### Searching crystals that contain mercury for a given formation energy

The question is which of 16 crystals that contain mercury has a formation energy of -0.2993 eV/atom, within 0.0500 eV/atom. The formation energy is calculated with PBEsol in Quantum ESPRESSO, for one candidate at a time. The candidates and their known values of mean atomic mass are shown below.

| candidate | mean atomic mass (u) |
|---|---|
| Ga2HgSe4 (I-4) | 93.70 |
| Zn3CdHg2Te3Se3 (P31m) | 110.79 |
| K2Hg3Pb2S8 (C2) | 90.06 |
| ZnHg3 (Cu3Au type) | 166.79 |
| MgCd2HgS4 (I-42m) | 72.24 |
| HgPb5Se2S4 (P-6m2) | 126.90 |
| BaHgP (P6_3/mmc) | 122.96 |
| Ba2HgPdO4 (P4/mmm) | 80.71 |
| Hg3Te2S (P3m1) | 148.17 |
| MgZn3HgS5 (R3m) | 58.13 |
| HgSiCS (P3m1) | 68.19 |
| AuHgPbP2 (Cm) | 133.34 |
| Zn3CdHgTe5 (Cc) | 114.71 |
| Mg2Cd2HgS5 (R3m) | 63.43 |
| GaHgO2 (P6_3/mmc) | 75.58 |
| Rb2HgO2 (I4/mmm) | 80.70 |

The choice is guided by earlier results. For crystals that contain mercury, those with a higher mean atomic mass mostly show a higher formation energy.

1. AuHgPbP2 is the first candidate. Its formation energy is -0.0339 eV/atom.
2. Since this is too high, Zn3CdHgTe5 is chosen next. Its mean atomic mass, 114.71 u, is lower. It gives -0.3229 eV/atom.

This crystal fits. Two runs were made in all.